This section describes a search over 14 crystals of three elements. The target is an elastic constant C13 of 32.8 GPa, with a tolerance of 5.0 GPa, and each elastic constant C13 is computed with PET-OMat-S in UPET 0.3.1, one candidate at a time.

The candidates and their volume per atom, as known from earlier calculations, are these:

| candidate | volume per atom (Å³) |
|---|---|
| Cu3Ag3N2 (P-4m2) | 17.00 |
| Cu4Te3Se (P-6m2) | 19.89 |
| Ga2CS (R3m) | 16.45 |
| Al6NiRu (P-6m2) | 15.06 |
| ScGe3B3 (R3m) | 16.90 |
| Fe2CoPt5 (I4/mmm) | 14.34 |
| CuBiSe2 (R3m) | 27.52 |
| Zr5SiN8 (I-4) | 13.66 |
| Mg4As2Se (P4/mmm) | 23.27 |
| AuSbS2 (R-3m) | 21.03 |
| CsKAu2 (P4/mmm) | 36.59 |
| TaNbRu6 (P4/mmm) | 14.81 |
| CoRu3Mo3 (R3m) | 14.26 |
| Ga2Fe9Si (I4/mmm) | 11.51 |

In crystals of three elements, as earlier results show, the elastic constant C13 mostly decreases as the volume per atom becomes larger. This served as our guide in the search.

The first candidate is CsKAu2, and its elastic constant C13 comes out as 9.9 GPa.

Too low, so we move to a smaller volume per atom. The candidate CuBiSe2 has 27.52 Å³ and gives 33.8 GPa.

This is the crystal we were looking for, so the search ends here.